To find which of 12 crystals of three elements reaches a density of 4.38 g/cm³ within 0.20 g/cm³, we ran PET-OMAD-S calculations in UPET 0.3.1, one candidate at a time. Each candidate's mean atomic mass was available before the search:

| candidate | mean atomic mass (u) |
|---|---|
| Sr2CaTe3 (P-3m1) | 99.7 |
| LiPd2As (Heusler) | 73.7 |
| TiMoSi2 (P-6m2) | 50.0 |
| VSiGe (I4mm) | 50.6 |
| TiZnIr2 (Heusler) | 124.4 |
| Mg5Te3Se2 (R3m) | 66.2 |
| NaW2O6 (Fm-3m) | 54.1 |
| Ga4P3N (P-43m) | 48.2 |
| ZrSiN2 (P4/mmm) | 36.8 |
| ZrTiO4 (I-4m2) | 33.8 |
| GaAlP2 (Pmc2_1) | 39.7 |
| CdPbTe2 (P3m1) | 143.7 |

We used a trend from earlier results for crystals of three elements: those with a higher mean atomic mass mostly have a higher density.

For Sr2CaTe3, the first candidate, the result was 4.82 g/cm³.

The value was above the target. We moved to a lower mean atomic mass and took LiPd2As (73.7 u), which gave 8.86 g/cm³.

This went the wrong way for LiPd2As, contrary to the rule of thumb. Clearly the mean atomic mass did not account for everything, and the search continued. Since the result was too high, we chose ZrTiO4, with a lower mean atomic mass (33.8 u). Its result was 4.42 g/cm³.

This crystal met 4.38 g/cm³, which ended the search after three runs.